The question addressed here is which of 9 crystals of three elements reaches a mean nearest-neighbour distance of 2.6149 Å, allowing a deviation of 0.0300 Å. Candidates were calculated singly with MACE-MPA-0 in MACE 0.3.16.

The known mean atomic masses of the candidates are as follows.

| candidate | structure | mean atomic mass (u) |
|---|---|---|
| Mg3PbS4 | Pm-3m | 51 |
| K2SnBr6 | P4/mnc | 75 |
| Li2CuO2 | Immm | 22 |
| InFeCo2 | Heusler | 72 |
| Cd2SeS | Pmmn | 84 |
| LiBiO3 | R-3 | 53 |
| FeGePb | P4/mbm | 112 |
| VWN2 | P-6m2 | 66 |
| BaFe2S3 | Cmcm | 58 |

The selection is guided by earlier results for crystals of three elements: in these, a higher mean atomic mass mostly goes with a larger mean nearest-neighbour distance.

The search begins with K2SnBr6, which gives 2.8412 Å. The next candidate is BaFe2S3, selected for its lower mean atomic mass of 58 u, since the previous value was too high. Its result is 2.3486 Å. Linear estimate from the last two points: target at a mean atomic mass of about 67 u. Closest remaining candidate: VWN2, at 66 u. Result: 2.1141 Å. The result for VWN2 does not follow the expected trend and moves away from the target. The mean atomic mass is therefore only a partial guide, and further candidates are considered. The next candidate is InFeCo2, selected for its higher mean atomic mass of 72 u, since the previous value was too low. Its result is 2.5894 Å. The result falls within the tolerance, so this crystal is the one that was looked for, and the search ends after four runs.